**A crystal with the wanted minimum direct gap among crystals of space group P2_1/c**

Goal: find which of 10 crystals of space group P2_1/c has a minimum direct gap of 0.828 eV, within 0.090 eV. Candidates are calculated one at a time with PBEsol in GPAW. Earlier calculations have already provided the volume per atom of every candidate:

```
candidate,volume per atom (Å³)
TiGeO4,9.954
NaBS2,24.899
CuTe2I,30.272
TiO2,9.580
CaGa2As2,22.279
ZrS2,19.793
ScOF,11.240
LuScAl2O6,10.867
AgP2,18.320
PbSe2O5,15.454
```

Among crystals of space group P2_1/c, a larger volume per atom has mostly gone with a smaller minimum direct gap in earlier results, and the choice follows this. ScOF comes first and gives 4.674 eV. The result is above the target, so the next candidate has a larger volume per atom. CuTe2I, at 30.272 Å³, gives 0.868 eV. This is the crystal that was looked for, and the search ends.